InCd3 (Immm): determination of the strain along [100] under uniaxial stress that yields a target volume per atom

For InCd3 (Immm), the strain along [100] under uniaxial stress is varied until the volume per atom comes within 0.010 Å³ of 22.551 Å³, with each setting calculated in VASP at the PBEsol level. Calculations can be performed only at -1.6, -0.8, 0, +0.8 and +1.6 %.

The search is started at +1.6 %, where 22.692 Å³ is found. So far the result is too high. It is known that stretching a crystal usually gives it more volume. The search is therefore moved to +0.8 %, and 22.633 Å³ is obtained. A straight line through the last two runs reaches the target at about -0.31 %. The nearest available setting, 0 %, is used next and gives 22.557 Å³. The target is thereby met within the tolerance, so no further runs are made.

For reference, all runs are tabulated below in order of execution.

| strain (%) | volume per atom (Å³) |
|---|---|
| 1.6 | 22.692 |
| 0.8 | 22.633 |
| 0 | 22.557 |